# Screening crystals that contain strontium by band gap

Using LDA in VASP, we calculate the band gap of candidates from a set of 14 crystals that contain strontium, one at a time, until one lies within 0.10 eV of 2.63 eV. Here are the formation energies of the candidates, all from earlier calculations.

| candidate | structure | formation energy (eV/atom) |
|---|---|---|
| Sr2ZrSnS2O4 | I4/m | -2.499 |
| SrCaZr2O6 | P4/mmm | -3.583 |
| Sr2CrMoO6 | P4/mmm | -2.873 |
| SrHfH6 | C2/m | -0.517 |
| BaSrZrTiO6 | F-43m | -3.617 |
| Sr2NbWO6 | P4/m | -3.055 |
| SrCaHf2O6 | I-42m | -3.791 |
| SrHf2PbO6 | P4/mmm | -3.335 |
| SrCaTe2 | R-3m | -1.736 |
| Sr4Cr2WMoO12 | I4/mmm | -2.883 |
| Sr2HfPbO6 | I4/m | -2.946 |
| BaSr2Sn3O9 | P-3m1 | -2.608 |
| SrCaSn2O6 | P4/mmm | -2.532 |
| SrCaNb4Sn2O12 | I4/mmm | -2.757 |

Among crystals that contain strontium, a higher formation energy mostly goes with a smaller band gap, according to earlier results. That helps us decide which candidate to try. We start with SrHf2PbO6, which gives 3.27 eV. That is too high, so we move to a crystal with a higher formation energy: Sr2HfPbO6, at -2.946 eV/atom. It gives 2.61 eV. This is the one we were looking for, found after two runs.